## Finding the share of In replaced by Ga that gives InP (zinc blende) a set lattice parameter a

The question is which share of In replaced by Ga brings the lattice parameter a of InP (zinc blende) to 5.40 Å, within 0.02 Å. Each run uses LDA in CP2K 2026.2. Only the settings 0, 25, 50, 75 and 100 % are available for runs.

The first run, at 75 %, gives 5.51 Å. That is too high, and one run does not show which way to go. A second run at 25 % gives 5.73 Å.

A linear estimate from the last two runs puts the target near 100 %. The closest setting, 100 %, yields 5.40 Å. The result lies within tolerance, and the search is complete after three runs.